**Mo2Te3Se (Pmm2): setting the formation energy by changing the share of Mo replaced by W**

For Mo2Te3Se (Pmm2), the share of Mo replaced by W is changed until the formation energy is -0.263 eV/atom, within 0.009 eV/atom. All runs are done with rev-vdW-DF2 in VASP 6.6.1. Only the values 0, 25, 50, 75 and 100 % can be sampled in the calculations.

A first run at 75 % yields -0.204 eV/atom. The value is too high. With one run, the direction is not yet known. A second run at 100 % gives -0.162 eV/atom. From a straight line through the last two points, the target lies at about 40 %. The run at 50 % gives -0.259 eV/atom. This result lies close enough to the target of -0.263 eV/atom. The search stops after three runs.

For reference, every run is listed below in the order it was made.

| share replaced (%) | formation energy (eV/atom) |
|---|---|
| 75 | -0.204 |
| 100 | -0.162 |
| 50 | -0.259 |